## Search among crystals of space group R3m that contain carbon for a given longitudinal speed of sound

This entry records a search among 8 crystals of space group R3m that contain carbon for one with a longitudinal speed of sound of 7.6 km/s, to within 0.2 km/s. Candidates are calculated one after another using PET-MAD-S 1.6 in UPET.

The mean nearest-neighbour distance of each candidate is known from earlier calculations and is listed below.

| candidate | mean nearest-neighbour distance (Å) |
|---|---|
| In2CS | 2.28 |
| TiNbAlC | 2.32 |
| TiSiC2 | 1.92 |
| WMoC | 2.14 |
| TiWSiC | 2.24 |
| VSiC2 | 1.90 |
| Si3Ge4Pb2C | 2.33 |
| Si7Ge3C4 | 2.00 |

Previous results for crystals of space group R3m that contain carbon point to an opposing tendency, namely that a larger mean nearest-neighbour distance mostly accompanies a lower longitudinal speed of sound. This informs the choice.

The search began with TiSiC2. Its longitudinal speed of sound came out as 9.4 km/s.

The value lies above the target. The next calculation was for WMoC, which has a larger mean nearest-neighbour distance (2.14 Å), and the result was 5.8 km/s.

The straight line through the two latest results met the target at a mean nearest-neighbour distance of about 2.03 Å, and Si7Ge3C4, at 2.00 Å, was the nearest candidate left. It gave 7.7 km/s.

The result for Si7Ge3C4, 7.7 km/s, meets the target. It was found after three runs.